I sought, among 14 crystals that contain fluorine, a crystal with a transverse speed of sound of 2.4 km/s within 0.1 km/s. The transverse speed of sound was computed with PBEsol in VASP 6.6.1, one candidate at a time.

To guide the search, I use the mean atomic mass, which is known for all candidates and given below.

| candidate | structure | mean atomic mass (u) |
|---|---|---|
| NaHF2 | R-3m | 15.50 |
| RbNa3F4 | Pm-3m | 28.80 |
| LiZnF3 | Pnma | 25.86 |
| Cs2LiGaH4F2 | C2/m | 38.45 |
| Cs2SiF6 | Fm-3m | 45.32 |
| KAuF6 | R-3m | 43.76 |
| CsMgF3 | cubic perovskite | 42.84 |
| NaScF4 | R-3m | 23.99 |
| BaSrMn2F12 | R-3m | 35.18 |
| Li3Cl2F | I4/mmm | 18.45 |
| AlInF6 | R-3 | 31.97 |
| CaCd3F8 | Pm-3m | 44.11 |
| Rb3NaF4 | Pm-3m | 44.42 |
| SnF2 | fluorite | 52.24 |

Among crystals that contain fluorine, a higher mean atomic mass has mostly gone together with a lower transverse speed of sound in earlier results, and I let this guide my choice. I began with RbNa3F4, for which the transverse speed of sound comes out as 2.7 km/s. The result is above the target. Moving to a higher mean atomic mass, I took BaSrMn2F12, at 35.18 u, which gives 2.4 km/s. I stop here, since this crystal meets the target of 2.4 km/s.